**Biaxial strain in the (001) plane as a control parameter for the minimum optical phonon frequency of TiO2 (P4_2/mnm)**

For TiO2 (P4_2/mnm), the biaxial strain in the (001) plane is sought at which the minimum optical phonon frequency comes to 152.78 cm⁻¹, with a tolerance of 1.00 cm⁻¹. Each run is a Buckingham calculation in LAMMPS. Calculations are available only at -0.5, 0, +0.5 and +1 %.

The first run, at 0 %, gives 144.32 cm⁻¹. Since the result is too low and its dependence on the setting is not yet known, a second run follows at +1 %. It yields 159.27 cm⁻¹. A straight line through the previous two results crosses the target at about +0.57 %. Taking the nearest available setting, +0.5 %, yields 152.14 cm⁻¹. This satisfies the tolerance around the target 152.78 cm⁻¹, and the search concludes after three runs.